Tuning the density of ZnTe (zinc blende) through the biaxial strain in the (111) plane

This search concerns ZnTe (zinc blende). We want its density to come to 5.330 g/cm³, within 0.010 g/cm³, by choosing the biaxial strain in the (111) plane. Each setting is calculated with PBE in SIESTA. The calculations can be done only at -1, 0, +1 and +2 %.

At 0 %, the first run gives 5.257 g/cm³. Our value is too low. It is known that stretching a crystal usually lowers its density. This points to -1 % as the next setting. With -1 %, the value is 5.332 g/cm³. The tolerance is met. The search took two runs in total.